Finding the share of O replaced by S that gives CaZrO3 (Pnma) a wanted density

For CaZrO3 (Pnma) I look for the share of O replaced by S that brings the density to 4.33 g/cm³ within 0.06 g/cm³. The runs are SevenNet-l3i5 calculations done in SevenNet 0.13.0. The available settings are limited to 0, 16.7, 58.3, 91.7 and 100 %. No other settings can be run.

The run at 100 % comes first and gives 3.36 g/cm³. The first run used a setting at one end of the available range, and its result was too low. Only the settings on one side of it are left, so I run 91.7 % next. It gives 3.40 g/cm³. The direction was right but the step too short. At 58.3 %, further on, the result is 3.49 g/cm³. I keep going the same way, to 0 %, since the last step did not go far enough. It yields 4.47 g/cm³. With the target enclosed by the runs at 0 % and 58.3 %, I take 16.7 % from the interval between them and obtain 4.18 g/cm³. The target of 4.33 g/cm³ lies between the results for 0 % and 16.7 %, which are neighbouring settings, but neither result is within the tolerance. The closest is 0 %, with 4.47 g/cm³. A straight line between the two results reaches the target at about 8.1 %.

For reference, here are all the runs described so far, in the order they were made.

| share replaced (%) | density (g/cm³) |
|---|---|
| 100 | 3.36 |
| 91.7 | 3.40 |
| 58.3 | 3.49 |
| 0 | 4.47 |
| 16.7 | 4.18 |